## Which biaxial strain in the (001) plane gives Li4Ti2SiGeO10 (P-4m2) the required minimum direct gap

The task is to find the biaxial strain in the (001) plane at which the minimum direct gap of Li4Ti2SiGeO10 (P-4m2) reaches 3.71 eV, within 0.01 eV. PBEsol calculations in VASP provide the answer. We can run calculations only at 0, +1.2, +2.4 and +3.6 %.

Starting at 0 %, the result is 3.75 eV. The search opens at the extreme end of the range, and the result there is too high. That leaves settings on one side only. We run +2.4 % next and obtain 3.66 eV. A straight line through the last two runs reaches the target at about +1.1 %. The nearest available setting is +1.2 %, which gives 3.71 eV. That result meets the tolerance, and the search ends after three runs.

The following table collects all runs from this study in the order they were carried out.

| strain (%) | minimum direct gap (eV) |
|---|---|
| 0 | 3.75 |
| 2.4 | 3.66 |
| 1.2 | 3.71 |